**Search over share of Ge replaced by Si for a target density of BaGe2 (I4_1/amd)**

Calculations with PET-OMat-S in UPET are used to find the share of Ge replaced by Si at which the density of BaGe2 (I4_1/amd) comes to 4.30 g/cm³, within 0.06 g/cm³. Only the settings 0, 25, 62.5, 87.5 and 100 % are available for the runs.

A first run was made at 100 %, giving 4.16 g/cm³. Since the first run, at an extreme setting, gave a value that was too low, the settings on one side only are left. The next run is made with 62.5 %, giving 4.65 g/cm³. Drawing a straight line through the last two results gives about 89 % for the target. At 87.5 %, the nearest setting available, 4.33 g/cm³ was found. The result lies within the tolerance of the target, and no further runs are made. In total, three runs were required.